Using PET-OMat-S in UPET, the Young's modulus is calculated for candidates from 10 crystals of space group P-62c in turn until one lies within 10.00 GPa of 312.23 GPa.

Earlier calculations give the mean nearest-neighbour distance for every candidate, as shown in the following table.

```
candidate   mean nearest-neighbour distance (Å)
Zr6SiSnB                                  2.758
Ca3Ag3AsP2                                2.788
TaNbWC3                                   2.130
Mo3As2P                                   2.519
TaV2C3                                    2.150
HfTi2Te3                                  2.829
Ta2NbP3                                   2.437
Ca3Ag3As2P                                2.811
NbVCrN3                                   1.944
TiTaNbN3                                  2.098
```

The candidates are crystals of space group P-62c. For such crystals of space group P-62c, earlier results link a larger mean nearest-neighbour distance with a lower Young's modulus in most cases. The choice relies on this link.

Starting with Ca3Ag3As2P, the result is 92.92 GPa.

The value falls short of the target, so the search moves to a smaller mean nearest-neighbour distance. TaV2C3, at 2.150 Å, gives 383.06 GPa.

The result is too high, so the next candidate has a larger mean nearest-neighbour distance: Ta2NbP3, at 2.437 Å. It gives 104.97 GPa.

The search ends without a match. Judging from the results so far and the rule guiding the search, the wanted crystal should have a mean nearest-neighbour distance between 2.150 Å and 2.437 Å, but none of the remaining candidates falls in that range. The closest result was that of TaV2C3, at 383.06 GPa.